Finding the pressure that gives Al3As2P (P3m1) the density we want

The question was at which pressure the density of Al3As2P (P3m1) reaches 3.43 g/cm³, within 0.01 g/cm³. I answered it with r2SCAN+D3(BJ) calculations in GPAW. Keep in mind that the calculations can only be done at 0, 1, 2, 3 and 4 GPa.

The run at 2 GPa came first, with 3.39 g/cm³. With the current value too low, and given that pressure raises the density, the sensible next step was 3 GPa. It produced 3.43 g/cm³. With that, the target of 3.43 g/cm³ is met within the tolerance, and the search is done.